Target: a volume per atom of 23.40 Å³ for K2PdC2 (P-3m1), with a tolerance of 0.03 Å³. The setting to vary is the biaxial strain in the (10-10) plane, and the calculations use PET-OMAD-S in UPET 0.3.1. Only the settings -2.25, -1.5, -0.75 and 0 % are available, so the search is limited to these values.

Run one is at -2.25 %. It gives 22.86 Å³.
So far the result is too low. We know that stretching a crystal usually gives it more volume, so the next run uses -1.5 %. It gives 23.02 Å³.
A linear estimate based on the last two runs gives +0.28 %. Next is 0 %, the closest available setting, with a result of 23.41 Å³.
This meets the target of 23.40 Å³ within the tolerance. The search is complete.

Below is the full list of runs, kept in the order in which they were done.

```
strain (%)  volume per atom (Å³)
-2.25                      22.86
-1.5                       23.02
0                          23.41
```